# Finding a crystal with a given minimum direct gap among crystals that contain phosphorus

Here is a search problem. Which of these 13 crystals that contain phosphorus has a minimum direct gap of 1.071 eV to within 0.040 eV? We answer it with GPAW at the r2SCAN level, one candidate after another. The atomic positions and cell shapes were taken from a relaxation with LDA. We already know the mean atomic mass of every candidate, as listed below.

```
candidate   structure  mean atomic mass (u)
Al4GaP5          Imm2                 33.25
GaIn5P6            Pm                 69.14
Ga2AsP         Pmn2_1                 61.34
GaP          wurtzite                 50.35
Al3In3As5P       P3m1                 69.25
Al5BPN5          P3m1                 20.56
Al4AsP3          Amm2                 34.47
Al3As2P          P3m1                 43.63
Ga3AsP2         I-4m2                 57.67
GaP              R-3m                 50.35
Ga4Sb2PN          I-4                 70.92
GaInP2         Pmn2_1                 61.62
NaMgP          P6_3mc                 26.09
```

This trend holds for crystals that contain phosphorus in earlier results: a higher mean atomic mass mostly comes with a smaller minimum direct gap. It helps us decide which candidate to try.

First up is Al5BPN5, with a result of 2.015 eV. Too high a result points to a higher mean atomic mass, and Ga3AsP2, at 57.67 u, is calculated next, yielding 1.785 eV. Since the result exceeds the target, the next candidate has a higher mean atomic mass. This is Ga4Sb2PN (70.92 u), which gives 0.784 eV. Using a linear estimate through the last two points, we aim for a mean atomic mass of about 67.12 u. That leads us to GaIn5P6, with 69.14 u, and the result is 1.225 eV. That's above the target. Next is Al3In3As5P, whose mean atomic mass is higher at 69.25 u, and it gives 1.164 eV. At this point the exercise has a clear outcome. Following the rule, the wanted crystal should have a mean atomic mass from 69.25 u to 70.92 u, but no untried candidate lies in that interval. Of the crystals we did compute, Al3In3As5P came nearest, with 1.164 eV. In all, the search took five runs.